From a pool of 12 crystals that contain hydrogen, one candidate at a time is calculated with PBE in the unnamed code, with the goal of finding a density of 3.8 g/cm³ to within 0.4 g/cm³. Known values of the mean atomic mass for all candidates are summarised as follows.

| candidate | mean atomic mass (u) |
|---|---|
| Cs3H (I4/mmm) | 99.93 |
| Hf4H3 (P-42m) | 102.43 |
| Tl2SnH4 (P-6m2) | 75.93 |
| SbH2 (fluorite) | 41.26 |
| Mn2As2H (P-3m1) | 52.15 |
| InH (R-3m) | 57.91 |
| Os3H2 (P-6m2) | 114.54 |
| Na3H (Cu3Au type) | 17.49 |
| RbHgH3 (cubic perovskite) | 57.82 |
| CuH2 (P4bm) | 21.85 |
| Hg2H (F-43m) | 134.06 |
| Cd2H (cubic Laves) | 75.28 |

Earlier results for crystals that contain hydrogen indicate that those with a higher mean atomic mass mostly also have a higher density, and this trend guides the choice of candidates.

1. For the first candidate, Hf4H3, the calculated density is 12.0 g/cm³.
2. With the value too high, a lower mean atomic mass is sought, and SbH2 (41.26 u) is selected. It returns 5.6 g/cm³.
3. The last two results, joined by a straight line, point to a mean atomic mass of about 24.06 u. Among the candidates left, CuH2 is nearest, with 21.85 u, and gives 3.8 g/cm³.

Agreement with 3.8 g/cm³ is achieved within the tolerance, identifying this crystal as the one sought.